Which of 10 crystals of space group P-42m has an elastic constant C44 of 51.69 GPa, within 5.00 GPa? You calculate the elastic constant C44 for one candidate at a time with PBEsol in Quantum ESPRESSO.

Earlier calculations give the formation energy for every candidate. We collect these values in the following table.

| candidate | formation energy (eV/atom) |
|---|---|
| YAlGa2N4 | -0.908 |
| Ga4SbAs2P | -0.251 |
| B4AsPN2 | -0.177 |
| YAl2InN4 | -1.017 |
| ScAlGa2N4 | -1.037 |
| Al2InBN4 | -0.791 |
| YGa2InN4 | -0.590 |
| AlGaIn2Sb4 | -0.083 |
| In4SbAs2P | -0.144 |
| Al4SbAs2P | -0.356 |

We pick candidates with a simple rule that holds for crystals of space group P-42m: a higher formation energy usually comes with a lower elastic constant C44. ScAlGa2N4 comes first, with an elastic constant C44 of 105.15 GPa. Since the value exceeds the target, Al2InBN4 comes next, with a higher formation energy of -0.791 eV/atom. It gives 155.75 GPa. Al2InBN4 goes against the rule of thumb and takes the value further from the target. Clearly the formation energy alone does not decide, and you carry on. Since the value exceeds the target, In4SbAs2P comes next, with a higher formation energy of -0.144 eV/atom. It gives 32.51 GPa. The last two points suggest, on a straight line, a formation energy of roughly -0.245 eV/atom. Among the remaining crystals Ga4SbAs2P is closest, at -0.251 eV/atom. Its result is 51.37 GPa. The value is close enough to 51.69 GPa, so this crystal is the answer.